### Biaxial strain in the (100) plane as a control on the maximum zone-centre phonon frequency without LO shift of ZrTiO4 (Cmmm)

This exercise finds the biaxial strain in the (100) plane giving ZrTiO4 (Cmmm) a maximum zone-centre phonon frequency without LO shift of 775.0 cm⁻¹, within 2.0 cm⁻¹. All runs are PBE calculations in VASP. The choice of settings is limited to -2.4, -1.6, -0.8 and 0 %.

The search begins at -2.4 %, with a result of 807.8 cm⁻¹. The first result, taken at an end of the range, was too high. This leaves only one direction open. Running with -1.6 % gives 790.9 cm⁻¹. Fitting a straight line to the last two results puts the target near -0.85 %. The run at -0.8 %, the nearest setting, gives 774.4 cm⁻¹. This falls within the tolerance. The search is complete after three runs.